### Crystals of space group Amm2: screening by density

The aim is to identify, among 11 crystals of space group Amm2, a crystal with a density within 0.30 g/cm³ of 7.64 g/cm³. The density is obtained with r2SCAN in the unnamed code for a single candidate at a time. The following table gives the mean atomic mass of every candidate, which is available beforehand:

```
candidate   mean atomic mass (u)
ZrNbSi8Ge2                 46.17
Mg6PdSb                    46.75
HfTaNb4N6                  67.93
Ga3AlAs4                   66.98
Nb6BC3                     60.43
HfTiPb2O6                  73.68
Ti3WGe8                    75.71
Sr4Ga2PN                   66.86
TaCu5RhMo                  87.19
ZrHfTiAlN                  71.71
TiTaNbN3                   60.62
```

The choice follows a trend seen in earlier results for crystals of space group Amm2, in which a higher mean atomic mass mostly goes with a higher density. For HfTiPb2O6, the first candidate, the calculation yields 9.04 g/cm³. This is too high, so a crystal with a lower mean atomic mass is taken next: Ga3AlAs4, whose mean atomic mass is 66.98 u. It gives 4.88 g/cm³. A straight line through the last two results places the target at a mean atomic mass of about 71.43 u. Of the remaining candidates, ZrHfTiAlN comes nearest (71.71 u), and it gives 7.44 g/cm³. This crystal therefore meets the requirement, and the search ends.